I sought the biaxial strain in the (0001) plane at which the minimum direct gap of WTeO6 (R-3) comes to 3.41 eV with a tolerance of 0.02 eV, running GLLB-SC calculations in GPAW 26.7.0 at several settings. The geometries come from an earlier relaxation with PBE. Calculations are available only at the following settings: 0, +1, +2 and +3 %.

I started the search at 0 %, where the value comes out as 3.53 eV. I began at one end of the range of settings, and the result there was too high. All remaining candidates lie on the opposite side, so the second run uses +1 %. It gives 3.41 eV. That is close enough to 3.41 eV, and the search is complete.